**TiNbCN (R3m): steering its lattice parameter c with the share of C replaced by Cl**

The task is to find the share of C replaced by Cl at which TiNbCN (R3m) has a lattice parameter c of 15.08 Å, within 0.02 Å. Calculations with PBEsol, run in the unnamed code, provide the answer. The available runs cover 0, 7.69, 14.29 and 25 % and nothing in between.

The search opens at 14.29 %, where the result is 15.25 Å. The result lies above the target, and one run cannot tell whether to raise or lower the setting. A second run at 7.69 % probes this and gives 15.15 Å. A linear estimate based on the last two runs lands at about 3.1 %, so the next run uses 0 %, the nearest available setting. It gives 15.09 Å. This lies close enough to the target to end the search.